Finding the biaxial strain in the (10-10) plane that gives Sb (R-3m) a wanted density

Question: at what biaxial strain in the (10-10) plane is the density of Sb (R-3m) equal to 6.382 g/cm³, within 0.010 g/cm³? Method: PET-OMat-S calculations with UPET 0.3.1. The choice is limited to -3, -2, -1 and 0 %, the only settings at which runs can be made.

The search begins at −3 %, which gives 6.547 g/cm³. So far the result is too high. We know that stretching a crystal usually lowers its density, so we move to −2 % and get 6.466 g/cm³. A straight line through the last two runs reaches the target at about −1.0 %. The nearest available setting is −1 %, which gives 6.386 g/cm³. The result is within the tolerance, so no more runs are needed. The search took three runs.